We searched for the strain along [110] under uniaxial stress that brought the mean nearest-neighbour distance of NiPt2Ru (P4/mmm) to 2.60 Å, within 0.01 Å, using PET-OMAD-S calculations in UPET 0.3.1. Runs were limited to -3.6, -2.4, -1.2 and 0 %, and the answer was sought among these settings only.

The first run, at 0 %, gave 2.67 Å. So far the value had been too high. It is established that stretching a crystal usually moves its atoms apart, so -1.2 % was chosen for the next run, and it gave 2.64 Å. Drawing a straight line through the last two results gave about -2.8 % for the target. The run at -2.4 %, the nearest possible setting, gave 2.60 Å. This was within the tolerance, and the search ended there.